Tuning the lattice parameter c of CuAg2Sn (Pmn2_1) by pressure

Question: at which pressure does the lattice parameter c of CuAg2Sn (Pmn2_1) reach 5.6679 Å, within 0.0100 Å? Answered by calculations with PBEsol in VASP 6.6.1. Only the settings 0, 5, 10, 15 and 20 GPa are available for calculation.

At 0 GPa, the first run gives 5.8228 Å. Result so far: too high. Known relation: pressure usually shortens the lattice parameters. Next setting accordingly: 10 GPa. Value: 5.6741 Å. The result lies within the tolerance around the target 5.6679 Å. The search stops after two runs.